The goal is a volume per atom of 15.54 Å³, within 0.03 Å³, for AgW (Cmmm). The setting to adjust is the pressure, and each run uses PBEsol in GPAW. For this exercise, the available settings are limited to 0, 2.5, 5 and 7.5 GPa.

A first calculation at 2.5 GPa yields 15.89 Å³.

So far the result is too high, and it is known that pressure lowers the volume per atom. The search therefore continues with 5 GPa and obtains 15.69 Å³.

A straight line through the last two runs reaches the target at about 6.9 GPa. The nearest available setting is 7.5 GPa, which gives 15.52 Å³.

That is close enough to 15.54 Å³ to lie within the tolerance, so the search stops after three runs.